At which biaxial strain in the (001) plane does the volume per atom of ZrSnSe4 (I-4) reach 33.80 Å³, within 0.04 Å³? r2SCAN calculations in VASP 6.6.1 answer this. Runs are possible at 0, +1, +2 and +3 %, and at no other setting.

We start at 0 % and obtain 32.92 Å³.

We know that stretching a crystal usually gives it more volume. With the current value too low, this points to +1 %, which yields 33.22 Å³.

The linear estimate from the last two runs points to about +2.9 %. We run at +3 %, the closest available setting, and obtain 33.80 Å³.

This matches the target 33.80 Å³ within the tolerance, so no further run is needed. The search uses three runs.